Target: an in-plane stress of −2.78 GPa for TiSi (Cmmm), within 0.40 GPa. The setting to vary is the biaxial strain in the (010) plane. All runs use PBEsol in VASP 6.6.1. Only -1.6, -0.8, +0.8 and +1.6 % can be used. Other settings are not available for runs.

The first run is at +0.8 %. It gives 1.67 GPa.

So far the result is too high. Since more stretching needs more tensile stress, the search moves to −1.6 %. That run gives −3.64 GPa.

Between −1.6 % and +0.8 %, the value passes the target. The run at −0.8 % splits that range. It yields −1.85 GPa.

−1.6 % and −0.8 % are neighbouring settings. The target of −2.78 GPa lies between their results. Neither result is within the tolerance. The closest is −1.6 %, at −3.64 GPa. A straight line between the two results reaches the target at about −1.22 %.